**Search for the pressure that gives TaSbO5 (I4mm) a target mean nearest-neighbour distance**

At which pressure does TaSbO5 (I4mm) have a mean nearest-neighbour distance of 1.8809 Å? A deviation of up to 0.0020 Å is accepted. The search uses PBEsol calculations run in VASP. The set of accessible settings is limited to 0, 2.5, 5, 7.5 and 10 GPa.

At 0 GPa, the first run gives 1.9022 Å. Status: the value is too high. Known relation: pressure usually brings the atoms closer together. Next setting: 2.5 GPa. Result: 1.8915 Å. Drawing a straight line through the last two runs puts the target at about 5.0 GPa. The run is made at 5 GPa, as close as possible. It gives 1.8810 Å. The setting 5 GPa gives 1.8810 Å. The target is met after three runs.

Every run described above appears in the next table. The order matches the order of the calculations.

| pressure (GPa) | mean nearest-neighbour distance (Å) |
|---|---|
| 0 | 1.9022 |
| 2.5 | 1.8915 |
| 5 | 1.8810 |